This section asks which strain along [001] under uniaxial stress gives ZrTi7N8 (P2/m) a density of 5.58 g/cm³, within 0.01 g/cm³, and answers it with MACE-MPA-0 calculations in MACE. Calculations can be done at 0, +1.2, +2.4 and +3.6 % and at no other setting.

The first value, obtained at 0 %, is 5.64 g/cm³. It is known that stretching a crystal usually lowers its density. With the current value too high, the search continues at +2.4 %, which yields 5.58 g/cm³. This is within the tolerance, and the search ends.